Strain along [1-100] under uniaxial stress required for a target volume per atom in W2MoN3 (P-6m2)

This search determines the strain along [1-100] under uniaxial stress that gives W2MoN3 (P-6m2) a volume per atom of 10.038 Å³ within 0.010 Å³. Each run is a PBEsol calculation in VASP 6.6.1. Only the following settings can be computed: -3, -2, -1 and 0 %.

The first run, at 0 %, gives 10.062 Å³. So far the result is too high. It is known that stretching a crystal usually gives it more volume. This points to −2 % as the next setting, and it gives 9.958 Å³. Since the results at −2 % and 0 % bracket the target, −1 % is chosen next and gives 10.010 Å³. No setting meets the target. −1 % and 0 % are neighbouring settings whose results bracket 10.038 Å³, but neither lies within the tolerance. The closer one is 0 %, with 10.062 Å³. A straight line between the two results reaches 10.038 Å³ at about −0.5 %.